Among 13 crystals that contain zinc, I searched for one with a band gap of 2.2 eV, within 0.1 eV. The calculations used LDA in VASP 6.6.1, one candidate per run. I took structures that had already been relaxed with PBEsol.

The candidates and their known mean atomic mass:

```
candidate   structure  mean atomic mass (u)
Zn3CdHg2O6         Cm                  67.1
Zn3HgS4            Cm                  65.6
ZnCd3Te4         P3m1                 114.1
Mn3Zn4Cu         Cmmm                  61.2
MgZnCd2S4          Pm                  55.3
Mn3Zn4Pt         Cmmm                  77.7
ZnSnN2           P3m1                  53.0
MgZnO2           C2/m                  30.4
Zn4TeSe3        P-43m                  78.3
CaZn9Co2       P6/mmm                  62.2
Zn2GeSnO6          R3                  41.8
ZnTlPt2        P4/mmm                 165.0
La2ZrZnO6       Fm-3m                  53.0
```

Among crystals that contain zinc, a higher mean atomic mass mostly goes with a smaller band gap. That is what earlier results show. It guided my choice here.

1. The search began with Zn2GeSnO6. That gives 1.4 eV.
2. This falls short. MgZnO2 has a lower mean atomic mass, 30.4 u, so I tried it next. It gives 2.2 eV.

That matches the target of 2.2 eV. The search ends with this crystal, after two runs.